# Finding the pressure that gives Mg (P6/mmm) the wanted density

This section looks for the pressure that brings the density of Mg (P6/mmm) to 2.15 g/cm³ within 0.02 g/cm³. Each run is a PBEsol calculation in the unnamed code. You can pick from -2, -1, 0, 0.3, 0.7, 1.5, 3, 5, 7.5 and 10 GPa, and no other settings are possible for the runs.

The first setting is 0 GPa, which gives 1.77 g/cm³. It helps to remember that pressure raises the density. Our value is too low, so 5 GPa is the next setting on the right side, and it gives 1.98 g/cm³. From the last two runs, a linear estimate puts the target at roughly 9.05 GPa. We run at 10 GPa, as close as we can get, and obtain 2.15 g/cm³. This is within the tolerance of the target, so the search stops here.

The table below lists every run described above, in the order in which it was made.

| pressure (GPa) | density (g/cm³) |
|---|---|
| 0 | 1.77 |
| 5 | 1.98 |
| 10 | 2.15 |